Biaxial strain in its plane required for a target band gap in GaTe (single layer)

Goal: a band gap of 1.751 eV for GaTe (single layer), within 0.010 eV, set by biaxial strain in its plane. All runs are r2SCAN calculations in VASP. The answer must come from runs at -2, -1, 0, +1 and +2 %, since these are the only settings that can be computed.

The first run, at 0 %, gives 1.789 eV. The result exceeds the target. A second run at -2 %, to find the direction, gives 1.908 eV. From a straight line through the last two points, the target lies near +0.6 %. At +1 %, the nearest setting, the result is 1.716 eV. Look at 0 % and +1 %. No other setting lies between them. The target of 1.751 eV falls between their results. But both results miss the tolerance. So the search ends with +1 % as the closest, at 1.716 eV. Drawing a straight line between the two results gives about +0.5 %.

All runs are collected in the following table in the order of execution.

```
strain (%)  band gap (eV)
0                   1.789
-2                  1.908
1                   1.716
```